# Looking through films with (11-20) faces for a given ionisation energy

We look for an ionisation energy of 5.272 eV, to within 0.060 eV, among 8 films with (11-20) faces, calculating the candidates one by one with r2SCAN+D3(BJ)-ATM in the unnamed code. The calculations start from structures that had already been relaxed with r2SCAN. The following table summarises what earlier calculations tell us about the band gap of each candidate.

| candidate | crystal structure | film | band gap (eV) |
|---|---|---|---|
| AlGa2AsP2(11-20) | P3m1 | 3.9 Å | 2.2 |
| GaInS3(11-20) | R3c | 9.5 Å | 1.5 |
| ZnCdSe2(11-20) | P3m1 | 10.3 Å | 2.0 |
| TiO2(11-20) | P6_222 | 12.4 Å | 3.6 |
| LiNbO2(11-20) | P6_3/mmc | 5.7 Å | 0.2 |
| Cd3Hg2Se2S3(11-20) | R3m | 6.4 Å | 1.5 |
| AlGa4As5(11-20) | R3m | 8.0 Å | 1.3 |
| Zn4SeS3(11-20) | P3m1 | 9.6 Å | 2.9 |

Within films with (11-20) faces, earlier results show the band gaps and ionisation energies mostly rising together, with a larger band gap usually meaning a higher ionisation energy. This is what guides our choice.

For the first candidate, Cd3Hg2Se2S3(11-20), the calculation gives 5.814 eV. To bring the result down, we choose AlGa4As5(11-20), whose band gap is smaller at 1.3 eV. The calculation gives 5.306 eV. Its value matches the target of 5.272 eV within the tolerance, so this is the crystal the search was meant to find.